The aim is to find which of 12 crystals that contain tin has a maximum zone-centre phonon frequency without LO shift of 796.99 cm⁻¹, within 30.00 cm⁻¹. The maximum zone-centre phonon frequency without LO shift is calculated for one candidate at a time with MACE-MPA-0 in MACE. Each candidate's mean atomic mass is known beforehand and is given in the table below.

```
candidate   structure  mean atomic mass (u)
GeSn4C3         P-43m                    73
Ge5SnN8          R-3m                    42
TiSnS2O2         Cmmm                    44
Sn4PbSe5       I4/mmm                   108
SrSnO2            R3m                    60
Sn5Te2Se3        R-3m                   109
ZnSnO3           Ibam                    46
SiGe7Sn2          R3m                    77
SiGeSn2O8        P3m1                    39
HfCd2SnO6        I4/m                    62
HfSnO3            R3m                    69
Ge3SnSe2S2       Imm2                    70
```

The candidates are crystals that contain tin. For such crystals that contain tin, earlier results link a higher mean atomic mass with a lower maximum zone-centre phonon frequency without LO shift in most cases. The choice relies on this link.

For the first candidate, GeSn4C3, the maximum zone-centre phonon frequency without LO shift comes out as 492.77 cm⁻¹. Since the value is below the target, a crystal with a lower mean atomic mass is chosen next. This is ZnSnO3 (46 u), which gives 786.37 cm⁻¹. With this result the target of 796.99 cm⁻¹ is met, and the search stops after two runs.